At what pressure does GaAlP2 (P-4m2) have a volume per atom of 20.05 Å³, within 0.05 Å³? This is determined by calculation, using r2SCAN in VASP. Calculations can only be run at the following settings: 0, 1.5, 3 and 4.5 GPa.

The initial run was made at 3 GPa and gave 19.75 Å³. With the current result too low, the search moves to 1.5 GPa, because pressure lowers the volume per atom. The new value is 20.05 Å³. The value falls within tolerance, which concludes the search after two runs.